**Crystals of space group I4_1/amd: selection by maximum atomic spin moment**

Question: which of 9 crystals of space group I4_1/amd has a maximum atomic spin moment of 4.9 μB, within 0.1 μB? The maximum atomic spin moment is calculated with PBEsol in VASP, one candidate at a time. From earlier calculations, the candidates have the following mean nearest-neighbour distances:

```
candidate,mean nearest-neighbour distance (Å)
Fe2AsO5,1.8348
CdFe2O4,2.0160
Fe2PO5,1.7297
Mn3O4,1.9454
Cr2CuS4,2.2590
PaBr4,2.8106
DyNbO4,1.9130
Fe2SbO5,1.9576
DyVO4,1.8084
```

The choice uses a trend from earlier results for crystals of space group I4_1/amd: where the mean nearest-neighbour distance is larger, the maximum atomic spin moment is mostly smaller.

The first candidate is Mn3O4. Its maximum atomic spin moment comes out as 4.3 μB. Too low, so next a crystal with a smaller mean nearest-neighbour distance: DyVO4, at 1.8084 Å. It gives 4.9 μB. The search is over: this is the crystal sought. Total: two runs.